# Which of the crystals that contain iridium has the wanted density of states near the Fermi level

Which of 8 crystals that contain iridium has a density of states near the Fermi level of 0.30 states/eV per atom, within 0.02 states/eV per atom? Calculations in CP2K with PBE answer this, one candidate after another. Earlier calculations give the mean nearest-neighbour distance of each candidate. The table lists them.

| candidate | mean nearest-neighbour distance (Å) |
|---|---|
| IrWO6 (P4/mmm) | 1.89 |
| RhIrO4 (Cmmm) | 1.97 |
| IrWGe2 (Heusler) | 2.69 |
| NbAl2Ir (I-4m2) | 2.75 |
| PtIr (WC type) | 2.77 |
| Al2RhIr (P4/mmm) | 2.61 |
| LiAl2Ir (Heusler) | 2.61 |
| TaCo2Ir (P4/mmm) | 2.64 |

Within crystals that contain iridium, crystals with a larger mean nearest-neighbour distance mostly show a higher density of states near the Fermi level. This comes from earlier results. It guides which candidate we try.

We start with NbAl2Ir. The calculation gives 0.65 states/eV per atom. Since the result is too high, the next candidate has a smaller mean nearest-neighbour distance. It is Al2RhIr, whose mean nearest-neighbour distance is 2.61 Å. The calculation gives 0.31 states/eV per atom. The value meets the target of 0.30 states/eV per atom. The search ends with this crystal.